Among 11 crystals that contain sulfur, one is sought whose mean nearest-neighbour distance equals 2.610 Å within 0.020 Å. The candidates are calculated one after the other with r2SCAN in the unnamed plane-wave code. The table below lists the mean atomic mass of each candidate, which is already known.

| candidate | structure | mean atomic mass (u) |
|---|---|---|
| Ga2CuAgTe2S2 | C2 | 78.77 |
| CdCu2SiSeS3 | Cm | 55.34 |
| CuCSN | P6_3mc | 30.41 |
| Ca3Zn2CdSe3S3 | P31m | 58.04 |
| In2HgS4 | P-42m | 79.78 |
| Ca2MgS3 | Cc | 33.44 |
| LiIn2BiSeS | Imm2 | 92.77 |
| ZnCu2GeS4 | I-4 | 49.17 |
| Zr2HfTiS8 | I-42m | 55.44 |
| Be4CdSe2S3 | R3m | 40.26 |
| Ga2CuAgTe2SeS | P1 | 84.64 |

The choice is guided by earlier results for crystals that contain sulfur: where the mean atomic mass is higher, the mean nearest-neighbour distance is mostly larger as well. The search begins with Ga2CuAgTe2S2. Its mean nearest-neighbour distance is calculated to be 2.429 Å. The value is too low. Taking LiIn2BiSeS next, whose mean atomic mass is 92.77 u and thus higher, gives 2.599 Å. This lies within the tolerance, and the crystal is accordingly the one sought.